At what biaxial strain in the (0001) plane does GeTe (R3m) reach a strain normal to the plane of 1.059 %, to within 0.200 %? Calculations with r2SCAN in GPAW 26.7.0 answer this. Any answer must be taken from the settings that can actually be run, which are -2, -1, +1 and +2 %.

Starting at −2 %, the result is 2.518 %. As a crystal that is stretched in a plane usually gets thinner across it, and the result so far is too high, −1 % is tried next. It yields 1.174 %. This meets the target of 1.059 % within the tolerance, so no further runs are needed.